Adjusting pressure to reach a target lattice parameter b in NaYZr2O6 (Amm2)

At which pressure does the lattice parameter b of NaYZr2O6 (Amm2) come to 5.664 Å, to within 0.003 Å? This question is addressed through r2SCAN+D3(BJ) calculations carried out in the unnamed code. The available settings are limited to 0, 1.5, 3 and 6 GPa, and calculations at intermediate values are not possible.

The initial run was made at 0 GPa and produced 5.695 Å. The value obtained so far is too high. Since pressure usually shortens the lattice parameters, the next run was made at 3 GPa, which gives 5.663 Å. This lies within the tolerance of the target, and the search is concluded after two runs. Between the runs, an interpolation places the exact value of 5.664 Å at about 2.91 GPa.